## Biaxial strain in the (001) plane as a control on the density of Mn2Cd2Te3Se (Cm)

We ask at which biaxial strain in the (001) plane the density of Mn2Cd2Te3Se (Cm) reaches 5.31 g/cm³, within 0.01 g/cm³, and answer this with calculations using SevenNet-0+D3(BJ) in SevenNet 0.13.0. Only the settings 0, +1.5, +3 and +4.5 % enter the calculations, so the answer must come from among them.

The first run, at +4.5 %, gives 5.26 g/cm³. The search now has a value that is too low. Because stretching a crystal usually lowers its density, it turns to +3 %, and this run produces 5.28 g/cm³. We continue in the same direction to +1.5 %, since the last step did not go far enough. It gives 5.31 g/cm³. The value now falls within the tolerance, which ends the search after three runs.